For GaIn3Cd2O8 (R-3m), the biaxial strain in the (0001) plane is changed until the mean nearest-neighbour distance comes to 2.120 Å, within 0.001 Å. Method: MACE-MPA-0. Program: MACE. Runs are available only at -1.6, -0.8, 0, +0.8 and +1.6 %.

At 0 %, the first run gives 2.125 Å.

The value is too high, and stretching a crystal usually moves its atoms apart. So -1.6 % comes next. It gives 2.113 Å.

A straight line through the two latest runs meets the target at about -0.67 %. At -0.8 %, the nearest setting, the run gives 2.119 Å.

That is close enough to 2.120 Å. Search done after three runs.